### Biaxial strain in the (001) plane and the band gap of SiGe (I-4m2)

We seek the biaxial strain in the (001) plane at which SiGe (I-4m2) has a band gap of 0.802 eV, within 0.010 eV. The answer comes from GLLB-SC calculations in GPAW. A separate relaxation with PBEsol gave the crystal structures used here. We can compute results at -2.4, -1.6, -0.8 and 0 %, and at no other setting.

First, a run at 0 %. It gives 0.824 eV. The search started from an extreme setting. That run gave a value that was too high. All remaining settings therefore lie on one side. The next choice was -1.6 %, which gave 0.634 eV. The results at -1.6 % and 0 % lie on either side of the target. The next setting, -0.8 %, lies between them. It gives 0.774 eV. Two neighbouring settings, -0.8 % and 0 %, bracket the target of 0.802 eV. Their results both fall outside the tolerance. No other settings lie between them. The best is 0 %, with 0.824 eV. Interpolating in a straight line gives about -0.35 %.